This section determines the biaxial strain in the (100) plane for which the density of Ni5Ge3 (C2/c) is 9.01 g/cm³ within 0.01 g/cm³. All runs use PET-MAD-S 1.6 in UPET 0.3.1. Runs are available at -3, -2, -1 and 0 % and at no intermediate or further settings.

The first calculation is done at 0 % and gives 8.77 g/cm³.
So far the result is too low. From physics, stretching a crystal usually lowers its density. Accordingly, -1 % was run next, and it gave 8.85 g/cm³.
A linear estimate from the last two results gives about -3.0 %. The closest setting that can be used is -3 %, and it gives 9.01 g/cm³.
Since this is close enough to 9.01 g/cm³, the search is complete.

The table below records each of the runs described above in the sequence in which they were carried out.

| strain (%) | density (g/cm³) |
|---|---|
| 0 | 8.77 |
| -1 | 8.85 |
| -3 | 9.01 |